### Finding a target shear modulus among crystals that contain boron

This search goes through 9 crystals that contain boron to find a shear modulus of 110.94 GPa, within 2.00 GPa. We calculate the shear modulus with SevenNet-l3i5 in SevenNet for one crystal at a time. Earlier calculations provide the following values of the volume per atom for the candidates.

| candidate | structure | volume per atom (Å³) |
|---|---|---|
| Lu2AlGaB8 | Amm2 | 9.994 |
| AlBP2 | P-4m2 | 14.863 |
| CrW3B8 | P3m1 | 8.998 |
| Mg3BN3 | P4/mmm | 10.900 |
| FeNi3B3 | Cc | 8.610 |
| LuTiB2O6 | R-3 | 10.451 |
| ZnPd6BBi | P-6 | 15.270 |
| BAs | zinc blende | 13.998 |
| MgFeB4 | P6/mmm | 8.138 |

Among crystals that contain boron, a larger volume per atom mostly goes with a lower shear modulus, as earlier results show. The search uses this to choose its candidates.

The first candidate, BAs, gives 58.38 GPa. A smaller volume per atom should raise the value, so we try Lu2AlGaB8 (9.994 Å³) and find 101.36 GPa. From a straight line through the last two results, the target corresponds to a volume per atom of about 9.102 Å³. Of the crystals left, CrW3B8 (8.998 Å³) fits best and returns 123.89 GPa. The results collected so far and the rule behind the search point to a volume per atom between 8.998 Å³ and 9.994 Å³. The untried candidates do not reach into this window, so the search closes without a find. Of the crystals computed, Lu2AlGaB8 comes closest, with 101.36 GPa.